Target: a volume per atom of 16.01 Å³ within 0.20 Å³. Candidates: 8 crystals that contain titanium. Calculations: SevenNet-0, SevenNet, one at a time. The table gives the known mean atomic mass of each candidate.

```
candidate           mean atomic mass (u)
CaTi2PbSO5 (Amm2)                     46
HfTi2VS8 (Pmmm)                       48
ZrHfTiPb3O9 (P3m1)                    72
Ca2TiRuO6 (Fm-3m)                     33
Zr3Ti2NbN6 (C2/m)                     46
Sr2TiPbO6 (P4/mmm)                    53
TiTaW2Mo4 (R-3m)                     123
TiPd (CsCl type)                      77
```

In earlier results for crystals that contain titanium, the volume per atom is mostly larger where the mean atomic mass is higher. This is used to select among the candidates.

Run 1, Ca2TiRuO6: 11.95 Å³. Too low. Next candidate, higher in mean atomic mass: TiPd (77 u), with 16.09 Å³. This crystal is the one sought, and the search ends.